## Searching among crystals of three elements for a target mean nearest-neighbour distance

We have 11 crystals of three elements and want one with a mean nearest-neighbour distance of 2.016 Å, give or take 0.030 Å. The mean nearest-neighbour distance is obtained from PBE calculations in Quantum ESPRESSO 7.5, for one candidate after another.

We already have the mean atomic mass for all candidates. These values are listed here.

```
candidate  structure  mean atomic mass (u)
Al3GaO6          R32                    25
Sr2Co2O5      P4/mmm                    41
CdCuO2           R3m                    52
LiAlTe2         R-3m                    72
TaWSi4          C2/m                    80
Cs2ZrCl6       Fm-3m                    63
Sc6AlN7         R-3m                    28
HfTiN2          P3m1                    64
Co2PtGe      Heusler                    96
GeSn3C2         Imm2                    75
KTaO3            R-3                    54
```

For crystals of three elements, previous results suggest that the mean nearest-neighbour distance is mostly larger where the mean atomic mass is higher. The choice is guided by this.

1. The search begins with KTaO3, which gives 2.093 Å.
2. That is too high, so next we take a crystal with a lower mean atomic mass: CdCuO2, whose mean atomic mass is 52 u. It gives 2.037 Å.

That matches 2.016 Å within the tolerance, so this crystal is the one sought, found after two runs.